Which of 11 tungsten vacancies has a defect formation energy of 4.19 eV, within 0.10 eV? To answer this, candidates are calculated one after another with PET-OMAD-S in UPET. The table below lists the maximum shift of a host atom of every candidate, taken from earlier calculations.

\begin{tabular}{lrrr}
\hline
candidate & crystal structure & defect & max. shift of a host atom (Å) \\
\hline
WSiC2 & P3m1 & W vacancy, cell of 35 atoms & 0.14 \\
Al5W & P6\_322 & W vacancy, cell of 35 atoms & 0.05 \\
VWN2 & Imm2 & W vacancy, cell of 31 atoms & 0.11 \\
W4MoN5 & P-6m2 & W vacancy (site 1 of 2), cell of 39 atoms & 0.16 \\
TiWN2 & P3m1 & W vacancy (site 2 of 2), cell of 31 atoms & 0.36 \\
TaW3Si8 & I4/mmm & W vacancy (site 1 of 2), cell of 23 atoms & 0.03 \\
WSi2 & P6\_222 & W vacancy, cell of 26 atoms & 0.11 \\
RuWN2 & P3m1 & W vacancy (site 1 of 2), cell of 31 atoms & 0.29 \\
TiWBSe & P-6m2 & W vacancy, cell of 31 atoms & 0.14 \\
WSiGe & C2/m & W vacancy, cell of 35 atoms & 0.12 \\
W2MoSi4Ge2 & Imm2 & W vacancy, cell of 26 atoms & 0.09 \\
\hline
\end{tabular}

For tungsten vacancies, earlier results show that a larger maximum shift of a host atom mostly goes with a lower defect formation energy, and the choice of candidates followed this trend.

1. The first calculation, for the W vacancy in VWN2, gives 0.12 eV.
2. Since the value is too low, the next candidate is the W vacancy in Al5W, with a smaller maximum shift of a host atom of 0.05 Å. Its result is 1.62 eV.
3. Too low, so a crystal with a smaller maximum shift of a host atom is tried: the W vacancy in TaW3Si8, at 0.03 Å, which gives 4.21 eV.

This crystal is therefore the one the search was looking for.